## A crystal with the wanted band gap among crystals of four elements

I search 11 crystals of four elements for a band gap of 1.05 eV, within 0.10 eV. Each candidate gets its own PBE calculation in Quantum ESPRESSO 7.5.

The mean nearest-neighbour distance of each candidate is known from earlier calculations and appears in the table below.

| candidate | structure | mean nearest-neighbour distance (Å) |
|---|---|---|
| Na4SeSO8 | F222 | 1.809 |
| CoNi2RuSi8 | P4/mmm | 2.343 |
| Co2CuAuAs2 | P-4m2 | 2.414 |
| YScInN3 | Imm2 | 2.308 |
| MgAlInO4 | R3m | 1.961 |
| YSc2Ga2N5 | R-3m | 2.232 |
| Ge3TeSeS | P3m1 | 2.695 |
| Y3Sc2GaN6 | P3m1 | 2.320 |
| ScGaCu2O4 | P2/m | 1.906 |
| KLi6BiO6 | R-3m | 2.057 |
| Nb4SiCN2 | C2/m | 2.201 |

I let earlier results for crystals of four elements guide the choice. In those, the band gap is mostly smaller where the mean nearest-neighbour distance is larger.

The first candidate is Na4SeSO8, with a band gap of 3.66 eV. Too high, so I move to a larger mean nearest-neighbour distance. Co2CuAuAs2 has 2.414 Å and comes out at 0.00 eV. A straight line through the last two results puts the target at a mean nearest-neighbour distance of about 2.240 Å. Of the crystals left, YSc2Ga2N5 comes nearest (2.232 Å), and it gives 1.01 eV. That is within the tolerance, so this is the crystal the search was for.